We are looking for a crystal with a minimum direct gap of 1.416 eV, within 0.100 eV, among 10 crystals of four elements. The minimum direct gap of each candidate is calculated with r2SCAN in GPAW 26.7.0, one by one.

The table below collects the formation energy of each candidate, taken from earlier calculations.

| candidate | formation energy (eV/atom) |
|---|---|
| GaInTeS (Fmmm) | −0.34 |
| ZnCd2HgTe4 (P3m1) | −0.46 |
| Al4In2Sb3As3 (Cm) | −0.38 |
| SiGeSn2O8 (C2/m) | −2.01 |
| CaHf2PbO6 (Amm2) | −3.15 |
| MgSc2SnO6 (Imm2) | −2.90 |
| Y3Sc2In3N8 (Cm) | −1.23 |
| Mg2ZnCd3O6 (P2/m) | −1.74 |
| BaHfAl2O6 (I-42m) | −3.12 |
| Cd2PbTe2Se (Imm2) | −0.49 |

Earlier results for crystals of four elements offer a useful guide: those with a higher formation energy mostly have a smaller minimum direct gap. MgSc2SnO6 goes first, and its minimum direct gap comes out at 2.186 eV. The value lies above the target. A crystal with a higher formation energy should help, so SiGeSn2O8 (−2.01 eV/atom) is next, giving 2.272 eV. With SiGeSn2O8, the value moved away from the target rather than toward it. The formation energy is a guide, not the whole answer, so we carry on. Since the value exceeds the target, the next candidate should have a higher formation energy. I chose Mg2ZnCd3O6 (−1.74 eV/atom) and obtained 1.318 eV. This is the crystal we were looking for.